Here is the search for a density of 4.2 g/cm³, within 0.3 g/cm³, among 14 crystals of space group P2/m that contain silver. The density was calculated for one candidate at a time, with PBEsol in VASP.

For guidance, the table below gives the known mean atomic mass of each candidate.

| candidate | mean atomic mass (u) |
|---|---|
| Al6Cu2Ag | 44 |
| AlGaAg2O4 | 47 |
| ScAg2SbS4 | 64 |
| In2Ag9Sn | 110 |
| Co2CuAg | 72 |
| AlCd2AgO4 | 53 |
| AgAu7O4 | 129 |
| ScAg2AsS4 | 58 |
| ScAg2BiS4 | 75 |
| In2NiAg | 99 |
| AlCo2Ag3 | 78 |
| AgW3 | 165 |
| Al3Co2Ag | 51 |
| HfCrAgS4 | 67 |

Within crystals of space group P2/m that contain silver, earlier results point to a higher density for those with a higher mean atomic mass in most cases, so I used that as a guide. I started with HfCrAgS4, which came out at 5.7 g/cm³. Being above the target, this pointed towards a lower mean atomic mass, so I took Al3Co2Ag next, with a mean atomic mass of 51 u, and got 6.5 g/cm³. The result for Al3Co2Ag moved away from the target, against the rule of thumb, so the mean atomic mass is clearly not all that counts. With the result too high, I turned to Al6Cu2Ag, which has a lower mean atomic mass (44 u), and obtained 4.3 g/cm³. This crystal fits the target, so no further candidates needed checking.